# Search among crystals of space group P2_1/c that contain nitrogen for a given maximum zone-centre phonon frequency without LO shift

The question is which of 8 crystals of space group P2_1/c that contain nitrogen has a maximum zone-centre phonon frequency without LO shift of 1900.25 cm⁻¹, within 40.00 cm⁻¹. The maximum zone-centre phonon frequency without LO shift is calculated for one candidate at a time with PET-MAD-S 1.6 in UPET 0.3.1. From earlier calculations, mean nearest-neighbour distance is available for every candidate and is given in the table below.

| candidate | mean nearest-neighbour distance (Å) |
|---|---|
| LiScBr2N2 | 2.0177 |
| LiScN2Cl2 | 1.9359 |
| LiScN2F2 | 1.7947 |
| ZnSiN2 | 1.7973 |
| LiScI2N2 | 2.1601 |
| BeInN | 1.8834 |
| BeCuN | 1.7298 |
| BeAgN | 1.8389 |

The choice was guided by a trend seen in earlier results for crystals of space group P2_1/c that contain nitrogen: a larger mean nearest-neighbour distance mostly comes with a higher maximum zone-centre phonon frequency without LO shift.

Starting with BeCuN, a value of 954.19 cm⁻¹ is found. This is too low, so a crystal with a larger mean nearest-neighbour distance is taken next: LiScBr2N2, with a mean nearest-neighbour distance of 2.0177 Å. It gives 1883.53 cm⁻¹. This is therefore the crystal that was being looked for, with the target of 1900.25 cm⁻¹ met within tolerance.